## Finding a target maximum gap near the Fermi level among lead-doped crystals that contain nitrogen

I tried to identify which of 12 lead-doped crystals that contain nitrogen has a maximum gap near the Fermi level matching 1.11 eV within 0.04 eV. For this I ran r2SCAN calculations in VASP, one candidate at a time. I started from earlier calculations of the change in volume per atom, which I collected for all candidates in this table:

\begin{tabular}{lrrr}
\hline
candidate & crystal structure & defect & change in volume (\%) \\
\hline
Al2B3N5 & R3m & Pb-doped, cell of 40 atoms & 3.666 \\
AlBN2 & P-4m2 & Pb-doped, cell of 32 atoms & 4.918 \\
Ga3AlN4 & P-43m & Pb-doped, cell of 32 atoms & 4.215 \\
Al2GaInN4 & P-42m & Pb-doped, cell of 32 atoms & 3.557 \\
GaBN2 & P3m1 & Pb-doped, cell of 48 atoms & 2.660 \\
Y2AlGaN4 & P2/m & Pb-doped, cell of 32 atoms & 3.868 \\
Y2Sc2InN5 & R3m & Pb-doped, cell of 40 atoms & 0.493 \\
YScInN3 & P3m1 & Pb-doped, cell of 24 atoms & 2.309 \\
Sc5GaN6 & C2/m & Pb-doped, cell of 36 atoms & 1.556 \\
Al2GaN3 & Pmmm & Pb-doped, cell of 48 atoms & 4.166 \\
ScN & zinc blende & Pb-doped, cell of 32 atoms & 1.998 \\
KNa2BN2 & I4/mmm & Pb-doped, cell of 30 atoms & 4.360 \\
\hline
\end{tabular}

I chose the next candidate based on earlier results for lead-doped crystals that contain nitrogen, where a larger change in volume per atom usually comes with a larger maximum gap near the Fermi level. I started with Pb-doped AlBN2, which gave 2.36 eV. Since the result was above the target, I moved to a smaller change in volume per atom and tried Pb-doped Sc5GaN6 (1.556 %), which gave 1.12 eV. So this is the crystal I was searching for, and I stopped at this point.